We want the share of Ge replaced by Sb at which CaSiGe (R3m) has a distance to the site's neighbours of 2.6440 Å, give or take 0.0040 Å, and find it with r2SCAN in VASP. Only the settings 0, 6.25, 12.5 and 25 % are available for runs.

Starting at 0 %, the result is 2.4753 Å. The first setting tried sits at the edge of the range, and the result was too low. Only settings on one side are left to try. 12.5 % comes next and yields 2.6463 Å. The result lies within the tolerance, which ends the search after two runs. An interpolation between the runs puts exactly 2.6440 Å at roughly 12.33 %.